**Screening crystals that contain cobalt for a wanted density**

Using PET-OMat-S in UPET, we calculate the density of 11 crystals that contain cobalt one by one until one comes within 0.2 g/cm³ of 6.6 g/cm³.

The table below gives the mean atomic mass of each candidate, which is known beforehand.

| candidate | mean atomic mass (u) |
|---|---|
| La2In8Co (P4/mmm) | 114.1 |
| Co2NiPt (P4mm) | 92.9 |
| MgCo3C (Pm-3m) | 42.6 |
| Co4Cu3 (P3m1) | 60.9 |
| FeCoSi (P-3m1) | 47.6 |
| Al5CoPt3Ru (Amm2) | 88.0 |
| Co2PI (P-6m2) | 68.9 |
| AlGaCo2Cu2Ru2 (P4mm) | 68.0 |
| CoNiRuSi6 (Imm2) | 43.0 |
| Fe4Co3Pd (Im-3m) | 63.3 |
| AlCoCu (half-Heusler) | 49.8 |

To choose among the candidates, we lean on earlier results for crystals that contain cobalt. In those, a higher mean atomic mass mostly came with a higher density.

The first candidate, FeCoSi, gives 7.3 g/cm³.

That is too high, so we pick a crystal with a lower mean atomic mass next: MgCo3C, whose mean atomic mass is 42.6 u. It gives 6.6 g/cm³.

This is close enough to the target of 6.6 g/cm³, so the search ends with this crystal after two runs.